Which pressure yields a lattice parameter a of 3.0939 Å (within 0.0008 Å) for TaNb2N3 (Immm)? We answer with PBEsol calculations in VASP. Runs are possible at 0, 1.5, 3 and 6 GPa, and at no other setting.

At 0 GPa, the first calculation yields 3.0983 Å. The current result is too high. We use the fact that pressure usually shortens the lattice parameters and choose 3 GPa as the next setting. This run gives 3.0897 Å. The linear estimate from the last two runs points to about 1.5 GPa. We run at 1.5 GPa, the closest available setting, and obtain 3.0934 Å. That is close enough to the target 3.0939 Å, and the search ends. It takes three runs in total.